For LaCrGe3 (P6_3/mmc), the biaxial strain in the (11-20) plane is sought that yields a maximum atomic spin moment of 1.40 μB, with a tolerance of 0.01 μB. Answers are obtained from PBE calculations carried out with GPAW. In the present work, only the settings -1.5, 0, +1.5 and +3 % were accessible to calculation.

We begin at +1.5 %, which gives 1.54 μB.

The first value is above the target, and a single point cannot show the trend. A run at -1.5 % therefore follows, giving 1.40 μB.

This value lies within the tolerance, and the search therefore ends after two runs.